The density of IrO2 (rutile) is to be brought to 11.881 g/cm³, within 0.040 g/cm³, by choosing the biaxial strain in the (001) plane. Calculations use PBEsol in VASP. Only the settings -2.4, -1.2, 0, +1.2 and +2.4 % are available for calculation.

The search starts at 0 %, which gives 11.699 g/cm³. The last result was too low. The relevant physical fact is that stretching a crystal usually lowers its density. Accordingly, −2.4 % was chosen next. This run gave 12.094 g/cm³. From a straight line through the last two results, the target lies at about −1.1 %. The next run is at −1.2 % and gives 11.892 g/cm³. This result matches the target of 11.881 g/cm³ within the tolerance. The search ends here, after three runs.